# Finding the biaxial strain in the (100) plane that gives Si2GeN4 (Pm) the strain normal to the plane we want

For Si2GeN4 (Pm), we look for the biaxial strain in the (100) plane that brings the strain normal to the plane to 1.4 %, within 0.1 %. Each run uses GFN1-xTB in tblite. We can only run calculations at -1.5, -0.75, +0.75 and +1.5 %, so those are the settings we have to work with.

At +1.5 %, our first calculation gives −1.3 %.

Right now we are too low. Here the physics helps: a crystal that is stretched in a plane usually gets thinner across it. That points us to −0.75 %, which gives 0.7 %.

The linear estimate from the last two runs puts the target at about −1.54 %. So we go to −1.5 %, the nearest setting we have, which gives 1.3 %.

That is within the tolerance, so we stop here after three runs.